I want to find the biaxial strain in the (100) plane at which the density of states near the Fermi level of GaFe2N3 (Imm2) reaches 0.613 states/eV per atom, within 0.006 states/eV per atom, using PBEsol calculations in SIESTA. For this, I am restricted to runs at -1.2, 0, +1.2 and +2.4 %.

Run 1 at 0 %: 0.573 states/eV per atom. Too low. With a single point I cannot tell the direction, so I tried +2.4 % as well and got 0.660 states/eV per atom. Drawing a straight line through the last two points puts the target near +1.1 %. At +1.2 %, the nearest available, the result is 0.612 states/eV per atom. Done. +1.2 % gives 0.612 states/eV per atom, close enough to 0.613 states/eV per atom.

Below is each run I described above, listed in the order of running.

```
strain (%)  DOS within 0.2 eV of the Fermi level (states/eV per atom)
0                                                               0.573
2.4                                                             0.660
1.2                                                             0.612
```